This search targets a density of 6.815 g/cm³ (within 0.004 g/cm³) for Hg2GeSe4 (I-4) by varying the biaxial strain in the (100) plane. All runs use r2SCAN in VASP. Calculations were feasible at 0, +0.5, +1 and +1.5 % and at no other setting.

A first calculation at 0 % results in 6.875 g/cm³.

At this point my result was too high. It is known that stretching a crystal usually lowers its density, so the next setting I chose was +0.5 %, and it yielded 6.846 g/cm³.

A straight line through the last two runs reaches the target at about +1.03 %. The nearest available setting is +1 %, which gives 6.816 g/cm³.

This matches the target of 6.815 g/cm³ within the tolerance, so I stopped the search after three runs.